Among 9 films that contain tin, I looked for one with an ionisation energy of 3.84 eV, within 0.08 eV. I calculated the ionisation energy with PBE in SIESTA, one candidate at a time. I took the crystal structures as relaxed with LDA and did not relax them again.

Each candidate's band gap is known from earlier calculations and is given in the following table.

| candidate | crystal structure | film | band gap (eV) |
|---|---|---|---|
| Ge2SnTe2Se(11-20) | P3m1 | 4.1 Å | 0.709 |
| SiGeSnN4(010) | P2_1/m | 6.2 Å | 0.710 |
| MgSnN2(11-20) | R3m | 8.4 Å | 0.209 |
| ZrHfNi2Sn2(11-20) | R3m | 4.2 Å | 0.347 |
| Si2GeSnC2(11-20) | P3m1 | 3.5 Å | 0.579 |
| GeSn(11-20) | R-3m | 4.3 Å, H-capped | 1.705 |
| SnPb4Se5(100) | I4/mmm | 8.5 Å | 0.781 |
| SnSiO4(010) | Cmmm | 6.4 Å | 1.830 |
| CdSnO3(0001) | R-3 | 9.9 Å | 1.850 |

For films that contain tin, the earlier data suggest a pattern: the band gap and the ionisation energy mostly rise together. So when I needed a higher ionisation energy, I looked at candidates with a larger band gap. I started with SiGeSnN4(010), whose ionisation energy came out as 5.69 eV. The value lies above the target, so I went on to ZrHfNi2Sn2(11-20), whose band gap is smaller (0.347 eV). It gave 3.87 eV. That matches the target of 3.84 eV within the tolerance, which makes this crystal the one sought. The search took two runs.